Among 15 crystals of space group F-43m that contain oxygen, we look for one with an elastic constant C11 of 109.70 GPa ± 7.00 GPa. Candidates are calculated one by one with MACE-MPA-0 in MACE.

Each candidate's formation energy, as found in earlier calculations, is given in the table.

```
candidate,formation energy (eV/atom)
BaSrHfTiO6,-3.3832
SiGeO4,-2.3256
ZnIn4CuO8,-1.5023
ZnAl4CdO8,-2.6655
BaSrHfRuO6,-2.7162
Zn4TeO7,-1.3600
GeCO4,-1.1108
ZnGa4CdO8,-1.8547
MgGa4CdO8,-2.0280
LiScIr4O8,-1.2078
ZnCuRh4O8,-0.9381
BaSrZrTiO6,-3.3069
Sc4ZnCdO8,-3.0138
ZnIn4CdO8,-1.6305
Li5SbO,-0.8834
```

For crystals of space group F-43m that contain oxygen, a higher formation energy has mostly gone with a lower elastic constant C11 in earlier results, and the choice follows this.

Starting with BaSrHfTiO6, the calculation gives 299.02 GPa. To lower the result, the next crystal has a higher formation energy: Li5SbO, -0.8834 eV/atom, giving 55.30 GPa. Linear estimate from the last two results: formation energy about -1.4414 eV/atom. The nearest remaining candidate, ZnIn4CuO8 at -1.5023 eV/atom, gives 172.44 GPa. Drawing a straight line through the last two results gives a formation energy of about -1.1708 eV/atom. The closest remaining crystal is LiScIr4O8, at -1.2078 eV/atom, with 110.00 GPa. With this result the target 109.70 GPa is met, and this crystal is the answer.